### Finding a specified transverse speed of sound among crystals of two elements

Among 15 crystals of two elements, we seek one whose transverse speed of sound equals 2.760 km/s within 0.200 km/s. The transverse speed of sound is computed with PET-OMat-S in UPET, for a single candidate per run.

The following table gives the known mean atomic mass of the candidates.

| candidate | structure | mean atomic mass (u) |
|---|---|---|
| Zr10Pb7 | P-31m | 139 |
| LaN | rock salt | 76 |
| NiSe | zinc blende | 69 |
| YBi | rock salt | 149 |
| MgAl3 | Cmmm | 26 |
| TiSi2 | Fddd | 35 |
| VC | rock salt | 31 |
| Al7Ag | R-3m | 37 |
| InBi | NiAs type | 162 |
| MnB | I4_1/amd | 33 |
| LaH2 | fluorite | 47 |
| Lu2O3 | P-3m1 | 80 |
| MnCo7 | Cmm2 | 58 |
| SiGe | I2_12_12_1 | 50 |
| HfIr3 | Cu3Au type | 189 |

Earlier results for crystals of two elements show that those with a higher mean atomic mass mostly have a lower transverse speed of sound. This guides the choice of the next candidate.

For MgAl3, the first candidate, the transverse speed of sound is 3.342 km/s. The result is above the target. We therefore choose a candidate with a higher mean atomic mass, namely LaH2 (47 u), and obtain 2.460 km/s. Linear estimate from the last two points: a mean atomic mass of about 40 u. The closest remaining candidate is Al7Ag, at 37 u, and it yields 2.699 km/s. The calculation for Al7Ag gives 2.699 km/s, which meets the target of 2.760 km/s. In total, three runs were needed.